Target: density of ZnGeO3 (R-3) equal to 6.21 g/cm³ ± 0.02 g/cm³, varying the biaxial strain in the (11-20) plane. Method: rigid-ion Morse, run in LAMMPS. Only the settings -1.5, 0, +1.5 and +3 % can be computed.

Starting at 0 %, the result is 6.35 g/cm³. The current result is too high, and stretching a crystal usually lowers its density. The search therefore moves to +3 %. Result: 6.10 g/cm³. Assuming a straight line through the last two results, the target lies near +1.7 %. The run is made at the closest available setting, +1.5 %, and gives 6.22 g/cm³. With this result the target of 6.21 g/cm³ is reached within the tolerance, and the search stops.